## Targeting a given band gap within crystals that contain cadmium

Among 15 crystals that contain cadmium, a crystal with a band gap of 3.6 eV, within 0.1 eV, was sought. The band gap was calculated for one candidate at a time with WC in FLEUR MaX-R8.1. Structural relaxation was carried out beforehand with PBEsol.

Each candidate is listed below with its mean atomic mass, which was available before the search.

| candidate | mean atomic mass (u) |
|---|---|
| CsCdCl3 (cubic perovskite) | 70.3 |
| ZnInCdCuS4 (I-4) | 60.5 |
| ZnCd (Fd-3m) | 88.9 |
| ZnCdHgSe3 (P3m1) | 102.5 |
| RbKCd2F6 (Fm-3m) | 46.3 |
| ZnCd2S3 (P3m1) | 64.4 |
| SrCd2Ge2 (I4/mmm) | 91.5 |
| CdPbS2 (P4/mmm) | 95.9 |
| MgAl4CdO8 (F-43m) | 26.6 |
| CdPbSeS (R3m) | 107.7 |
| ZnCdTeSe (P3m1) | 96.1 |
| CdPb3Se4 (R-3m) | 131.2 |
| MgIn4CdO8 (F-43m) | 51.7 |
| Cd4TeSeS2 (P3m1) | 90.0 |
| CdHgTeS (P3m1) | 118.2 |

Within crystals that contain cadmium, earlier results link a higher mean atomic mass to a smaller band gap in most cases. The candidates were chosen on this basis.

Starting with CdHgTeS, the band gap comes out as 0.0 eV. To raise the result, a candidate with a lower mean atomic mass was selected: MgAl4CdO8, with 26.6 u. It gives 3.6 eV. With this result within the tolerance, the search is complete. It required two runs.